This section determines the pressure at which Zr3VO8 (Pm-3m) has a lattice parameter a of 4.996 Å, within 0.002 Å, using r2SCAN in the unnamed code. Only the following settings are available for the runs: 0, 2, 4 and 8 GPa.

With the first setting, 8 GPa, the value is 4.961 Å. It is known that pressure usually shortens the lattice parameters. As the current value is too low, the next setting is 2 GPa, and it gives 4.997 Å. Since the result falls within the tolerance of the target, the search ends. Between the runs, interpolation gives about 2.17 GPa for exactly 4.996 Å.